The question was which of 14 films that contain silicon had a minimum direct gap of 1.013 eV, within 0.200 eV. I calculated the minimum direct gap for one candidate at a time with PBE in Quantum ESPRESSO 7.5. The table below lists the mean nearest-neighbour distance of each candidate, taken from earlier calculations.

| candidate | crystal structure | film | mean nearest-neighbour distance (Å) |
|---|---|---|---|
| TaSi2BiO8(100) | I-4m2 | 3.4 Å | 1.7217 |
| SiO2(100) | – | 13 Å, O at the surface | 1.7530 |
| CaAl2Si2(11-20) | P-3m1 | 8.3 Å | 2.5816 |
| TiSiC2(11-20) | P6_3mc | 6.4 Å | 1.8729 |
| SiGeO4(010) | Pc | 21.4 Å | 1.6611 |
| SnSiO4(110) | C222_1 | 15.8 Å | 1.6963 |
| MgSiN2(010) | Pna2_1 | 9.7 Å | 1.8003 |
| SiPbC2(11-20) | R3m | 6.8 Å | 1.8438 |
| Si2SeO3(001) | – | 7 Å, Se at the surface | 1.6997 |
| Si5Ge2C(100) | I-4 | 5.3 Å | 2.1152 |
| Si5Se2S8(110) | – | 10 Å, Se at the surface | 2.1326 |
| ZnSiN2(11-20) | R3m | 4.6 Å | 1.7529 |
| SiS2(110) | I-42d | 14.0 Å | 2.1114 |
| SiCO4(010) | Cc | 3.9 Å | 1.4314 |

In earlier results for films that contain silicon, the minimum direct gap was mostly smaller when the mean nearest-neighbour distance was larger, which I used to pick the next candidate.

My first pick was Si2SeO3(001), with a result of 2.428 eV. Since the value was too high, I went for TiSiC2(11-20), with a larger mean nearest-neighbour distance of 1.8729 Å. It came out at 0.876 eV. With this crystal inside the tolerance, the search was complete after two runs.